# Searching crystals that contain phosphorus for a chosen Debye temperature

The task is to find, among 10 crystals that contain phosphorus, one with a Debye temperature of 312 K, give or take 20 K. Each candidate is calculated in turn with MACE-MPA-0 in MACE. Previous work has computed the mean nearest-neighbour distance for each candidate. The table collects these values.

```
candidate           mean nearest-neighbour distance (Å)
B4PN3 (Cm)                                         1.63
SrLiIn3P4 (P-43m)                                  2.59
Ta2Nb2AsP3 (Cm)                                    2.53
LiPTeO6 (Imma)                                     1.82
Al2B2Sb3P (Fmm2)                                   2.23
AlInP2 (P-6m2)                                     2.52
Al5B2As5P2 (R3m)                                   2.30
Al3In3As4P2 (C222)                                 2.49
Al2SbP (P-4m2)                                     2.48
Ba3PN (Pm-3m)                                      2.92
```

Earlier results for crystals that contain phosphorus show a pattern. Those with a larger mean nearest-neighbour distance mostly have a lower Debye temperature. That helps steer the search. First up is Al2SbP, with a result of 359 K. That is too high, so the next candidate should have a larger mean nearest-neighbour distance. The choice is AlInP2, whose mean nearest-neighbour distance is 2.52 Å. It gives 307 K. That makes this crystal the answer. It took two runs to find it.